The task is to find, among 13 crystals of four elements, one with a mean nearest-neighbour distance of 2.728 Å ± 0.060 Å. Candidates are calculated one by one with vdW-DF2 in VASP. The mean atomic mass of each candidate is listed below. These values are already known.

| candidate | mean atomic mass (u) |
|---|---|
| Rb2K2Br2O (I4/mmm) | 61 |
| Cs2Rb2Br2O (I4/mmm) | 88 |
| Sr2LaNbO6 (Fm-3m) | 50 |
| ZrHf3Al2C2 (P3m1) | 88 |
| Rb2Li2Br2O (I4/mmm) | 52 |
| Mg3ZnSe2S2 (Pm) | 45 |
| Mg3ZnSe2S2 (Cmm2) | 45 |
| Ti6Co2NiW3 (Cmmm) | 85 |
| MgZnC2N4 (P2/m) | 21 |
| ZrTa3Al2C2 (P3m1) | 89 |
| ZrNb3Al2C2 (P3m1) | 56 |
| Sr2ScNbO6 (Fm-3m) | 41 |
| Mg3ZnC4N8 (R-3m) | 19 |

The candidates are crystals of four elements. In earlier results for such crystals, a higher mean atomic mass mostly went with a larger mean nearest-neighbour distance. This rule guides the search. The first calculation, for Mg3ZnSe2S2 (Cmm2), gives 2.501 Å. This is below the target. A candidate with a higher mean atomic mass is needed, and Rb2K2Br2O (61 u) is chosen. It gives 2.937 Å. Joining the last two results with a straight line gives a target mean atomic mass of about 53 u. Next is Rb2Li2Br2O, the closest left at 52 u. It gives 2.680 Å. Its value meets the target of 2.728 Å. This is the crystal that was looked for.